This search asks at which biaxial strain in the (001) plane the in-plane stress of Cs2AlGaS4 (C2) reaches 0.336 GPa, within 0.040 GPa. PET-OMat-S calculations in UPET 0.3.1 answer it. Runs exist only at the following settings: -2.4, -1.2, +1.2 and +2.4 %.

The search begins at -2.4 %, which gives -0.667 GPa. So far the result is too low. Because more stretching needs more tensile stress, the next run uses +1.2 % and obtains 0.251 GPa. The result approaches the target but stops short, so we push on to +2.4 % and get 0.460 GPa. No setting meets the target. The results at +1.2 % and +2.4 %, two neighbouring settings, bracket 0.336 GPa, but neither lies within the tolerance. The closest is +1.2 %, with 0.251 GPa, and a straight line between the two results reaches the target at about +1.7 %.

The table below gives each run in the sequence in which it took place.

| strain (%) | in-plane stress (GPa) |
|---|---|
| -2.4 | -0.667 |
| 1.2 | 0.251 |
| 2.4 | 0.460 |